**Finding the thickness of a film with (100) faces that gives InBi (P4/nmm) a chosen surface energy**

We want the surface energy of InBi (P4/nmm) to equal 0.470 J/m², within 0.005 J/m². The setting we vary is the thickness of a film with (100) faces. Each run is a PBEsol calculation in ABINIT. Keep in mind that only a few settings are available. They are 4.9, 7.3, 9.8 and 12.2 Å.

First we try 4.9 Å. We obtain 0.400 J/m².

A result that is too low at the outermost setting leaves only one direction open. The subsequent run therefore used 9.8 Å, for which the value was 0.494 J/m².

The results at 4.9 Å and 9.8 Å bracket the target. We choose 7.3 Å, a setting between the two. The result is 0.467 J/m².

This value lies within the tolerance. The search ends after three runs.